We sought the biaxial strain in the (001) plane at which the density of GaCuS2 (I-42d) reaches 4.45 g/cm³ to within 0.01 g/cm³, using PET-MAD-S 1.6 calculations in UPET 0.3.1. Runs are available at -1.5, -0.75, 0, +0.75 and +1.5 % and at no other settings.

We began at 0 %, which yielded 4.40 g/cm³. The next setting, -1.5 %, was selected on physical grounds: the value so far was too low, and stretching a crystal usually lowers its density. This run gave 4.45 g/cm³. With this value inside the tolerance, the search was concluded.